# Finding the right band gap among crystals of space group P31m that contain nitrogen

Our candidates are 12 crystals of space group P31m that contain nitrogen. The goal is a band gap of 1.0 eV, within 0.1 eV. Each calculation uses PBEsol in ABINIT 10.8.3 and covers one crystal. We do not need to calculate the mean atomic mass. It is known for all candidates:

```
candidate,mean atomic mass (u)
AlIn2B3N6,31
Y2Ga3InN6,49
Ga6AsN5,47
Al6AsN5,26
Al2Ga3SbAs3N3,54
Al9Ga2InN12,28
Ga3In2SbAs3N3,69
Al2Ga9InN12,40
In6AsN5,69
AlGa9In2N12,44
Ga3B2SbAs3N3,52
Al9GaIn2N12,30
```

Among crystals of space group P31m that contain nitrogen, a higher mean atomic mass mostly goes with a smaller band gap, according to earlier results. That helps us pick the next candidate.

We start with Al9GaIn2N12. The result is 2.1 eV. The result is too high. We move to a higher mean atomic mass and take AlGa9In2N12 (44 u). It gives 1.5 eV. Using a straight line through the last two results, we aim for a mean atomic mass near 56 u. The best match left is Al2Ga3SbAs3N3, at 54 u. It gives 0.0 eV. A linear estimate through the last two points gives a mean atomic mass of about 47 u. Among the remaining crystals, Ga6AsN5 is nearest (47 u). We get 1.0 eV. Target met: Ga6AsN5 comes out at 1.0 eV. In total we made four runs.